Mean nearest-neighbour distance of AlBN2 (R3m) as a function of biaxial strain in the (11-20) plane

The question is at which biaxial strain in the (11-20) plane the mean nearest-neighbour distance of AlBN2 (R3m) comes to 1.600 Å to within 0.002 Å. It is answered by calculations with PBEsol in Quantum ESPRESSO 7.5. No setting other than -3, -2, -1 and 0 % can be used in the runs.

Run 1, at 0 %, gives 1.642 Å. At this stage the result is too high, and stretching a crystal usually moves its atoms apart. Setting -1 % is therefore run next. It gives 1.627 Å. The last two runs, joined by a straight line, place the target at about -2.8 %. At -3 %, the nearest setting available, the result is 1.600 Å. The result agrees with the target of 1.600 Å to within the tolerance, so the search is complete after three runs.